This search concerns WMo (CsCl type) and its density. The target is 14.493 g/cm³, with a tolerance of 0.020 g/cm³. The setting to vary is the biaxial strain in the (001) plane, and the runs use EAM in LAMMPS 22 Jul 2025. The only settings that can be computed are -0.75, 0, +0.75 and +1.5 %.

A first calculation at 0 % yields 14.611 g/cm³.
The last value was too high. It is known that stretching a crystal usually lowers its density. We therefore try +1.5 %. With this setting the result is 14.352 g/cm³.
A straight line through the two latest runs suggests about +0.68 %. The run is made at +0.75 %, the closest available setting. It gives 14.481 g/cm³.
That meets the target of 14.493 g/cm³. No further runs are needed.

The table below gives each run in turn. The sequence matches the order of the work.

| strain (%) | density (g/cm³) |
|---|---|
| 0 | 14.611 |
| 1.5 | 14.352 |
| 0.75 | 14.481 |